**Which biaxial strain in the (0001) plane gives GaSe (R3m) the wanted density**

The density of GaSe (R3m) depends on the biaxial strain in the (0001) plane. Which biaxial strain in the (0001) plane gives 5.34 g/cm³, within 0.01 g/cm³? LDA calculations in VASP are used to find out. Runs are available only at -2, -1, 0, +1 and +2 %.

The first run is at 0 %. It gives 5.27 g/cm³.

The value so far is too low. Since stretching a crystal usually lowers its density, the next setting is -2 %. It gives 5.41 g/cm³.

By a straight line through the last two results, the target lies near -1.0 %. So the next run is at -1 %. It gives 5.34 g/cm³.

This is within the tolerance. The search ends.